### The biaxial strain in the (001) plane that gives TiNiSn (half-Heusler) a chosen minimum optical phonon frequency

Task: find the biaxial strain in the (001) plane at which the minimum optical phonon frequency of TiNiSn (half-Heusler) reaches 196.1 cm⁻¹, within 1.0 cm⁻¹. Calculations with rev-vdW-DF2 in CP2K 2026.2 answer this. Runs are possible only at 0, +0.75, +1.5 and +2.25 %.

Run one: 0 %, giving 215.9 cm⁻¹. Already at an end of the range, the first run gave a value that is too high. That leaves settings on one side only. Next is +1.5 %, which gives 203.1 cm⁻¹. Drawing a straight line through the last two results puts the target at about +2.32 %. The run at +2.25 %, the nearest setting, gives 196.6 cm⁻¹. That is within the tolerance of the target, so the search ends.